# A search among crystals of four elements for a prescribed minimum direct gap

The question addressed is which of 11 crystals of four elements reaches a minimum direct gap of 6.5 eV, within 0.1 eV. The minimum direct gap is obtained candidate by candidate from PBE0@PBE calculations in GPAW. Prior to these calculations, all structures were relaxed with r2SCAN.

For all candidates, the mean atomic mass is available in advance, as shown below.

| candidate | structure | mean atomic mass (u) |
|---|---|---|
| Ba2CdGe2O7 | P-42_1m | 53.69 |
| Al2SiGeO7 | Cm | 24.24 |
| HfSi3Ge2N8 | C2 | 37.15 |
| Mg2GeSn2O8 | C2/m | 37.43 |
| Y2GaInO6 | R3 | 45.83 |
| Sr2TaBiO6 | R-3 | 66.12 |
| Si2GeCO8 | C2 | 22.40 |
| TaNbAl2O8 | P2 | 37.98 |
| Ba2Li2CS | P-6m2 | 55.44 |
| CdMoSnO6 | P312 | 47.01 |
| Al2SnPbO6 | I-42m | 47.59 |

For crystals of four elements, earlier results indicate that the minimum direct gap is mostly smaller where the mean atomic mass is higher. This trend is used to choose the next candidate.

1. Starting with Ba2CdGe2O7, one obtains a minimum direct gap of 5.5 eV.
2. The value is below the target. A lower mean atomic mass is therefore sought, and Y2GaInO6 (45.83 u) is calculated next, giving 5.3 eV.
3. The value obtained for Y2GaInO6 runs counter to the rule of thumb and lies further from the target. Other influences besides the mean atomic mass are thus at work, and the search goes on. As the result falls short of the target, the next candidate should have a lower mean atomic mass. HfSi3Ge2N8, at 37.15 u, is chosen and yields 4.2 eV.
4. For HfSi3Ge2N8 the result departs from the target rather than approaching it. The mean atomic mass therefore cannot be the sole guide, and further candidates are examined. Since the result is too low, the search moves to a lower mean atomic mass. The candidate Si2GeCO8, whose mean atomic mass is 22.40 u, gives 7.6 eV.
5. A linear estimate from the last two results places the target near a mean atomic mass of 27.17 u. The nearest remaining candidate is Al2SiGeO7, with 24.24 u, which yields 6.5 eV.

Accordingly, this is the crystal sought, and the search is concluded.